Among 10 crystals of the Cu3Au type that contain lead, I am looking for one with a Debye temperature of 200.6 K, within 6.0 K. I calculate the Debye temperature one candidate at a time with PET-OMAD-S in UPET. Before choosing, I collected the volume per atom of each candidate from earlier calculations, as shown in the following table.

| candidate | volume per atom (Å³) |
|---|---|
| SrPb3 | 30.206 |
| YPb3 | 27.796 |
| Pd3Pb | 16.480 |
| LaPb3 | 29.504 |
| AgPb3 | 26.759 |
| Ag3Pb | 19.313 |
| SnPb3 | 29.105 |
| Ni3Pb | 13.226 |
| Pt3Pb | 16.846 |
| AlPb3 | 27.600 |

For crystals of the Cu3Au type that contain lead, the Debye temperature is mostly lower where the volume per atom is larger, according to earlier results. This guided my choice. The first candidate is Pd3Pb, with a Debye temperature of 257.3 K. Above target, so the next candidate is Ag3Pb, with a larger volume per atom of 19.313 Å³. It gives 157.3 K. From a linear estimate over the last two runs, the volume per atom should be about 18.086 Å³. The closest remaining candidate is Pt3Pb at 16.846 Å³, which gives 203.2 K. I therefore ended the search here, since this is the crystal I set out to find.